To find the strain along [111] under uniaxial stress that brings the band gap of MgSe (rock salt) to 2.55 eV (within 0.02 eV), I ran a series of HSE06 calculations with VASP. Before these calculations, the structures had been relaxed with a different method, r2SCAN. The choice is limited to -4.5, -3, -1.5 and 0 %, so any answer has to be one of those.

I started at -4.5 %, which gives 2.30 eV.

Since the opening run sat at an extreme of the available settings and fell short, there is only one direction left to go. The next choice is therefore -1.5 %, which gives 2.54 eV. The result is within the tolerance around the target, which ends the search after two runs.